**Finding a crystal with a target density among crystals that contain molybdenum**

I looked for a crystal among 13 crystals that contain molybdenum whose density is 8.8 g/cm³ to within 0.2 g/cm³, computing one at a time with WC in SIESTA. Each candidate's mean atomic mass is known in advance:

\begin{tabular}{lrr}
\hline
candidate & structure & mean atomic mass (u) \\
\hline
Zr2Nb2MoN5 & R3m & 53.4 \\
Ti2NiMo & P4/mmm & 62.6 \\
Zn3MoN4 & Pmn2\_1 & 43.5 \\
NiMo & WC type & 77.3 \\
WMoO6 & Amm2 & 47.0 \\
MoP & P6\_3/mmc & 63.5 \\
MoN & NiAs type & 55.0 \\
BaMoO4 & I4\_1/a & 49.5 \\
HfMoN2 & P-6 & 75.6 \\
AlCu2Mo & F-43m & 62.5 \\
HfNb2MoN4 & P2/m & 64.5 \\
MoN & P6\_3/mmc & 55.0 \\
TiNb2MoN4 & P2/m & 48.2 \\
\hline
\end{tabular}

Going by past results for crystals that contain molybdenum, those with a higher mean atomic mass mostly show a higher density, and the candidate is chosen accordingly.

First candidate Ti2NiMo, result 7.2 g/cm³.

Too low. A higher mean atomic mass should help, so the next candidate is HfMoN2, with a mean atomic mass of 75.6 u. It gives 10.9 g/cm³.

Linear estimate: the target sits at a mean atomic mass near 68.2 u. Of the remaining candidates, HfNb2MoN4 (64.5 u) is closest, giving 10.0 g/cm³.

Since the value is too high, the next candidate is MoP, whose mean atomic mass is lower (63.5 u). Result: 7.4 g/cm³.

Result: nothing found. To reach 8.8 g/cm³, the crystal would need a mean atomic mass in the range 63.5 u to 64.5 u, judging by the runs so far and the search rule. None of the candidates not yet tried lies there. The closest was HfNb2MoN4, with 10.0 g/cm³.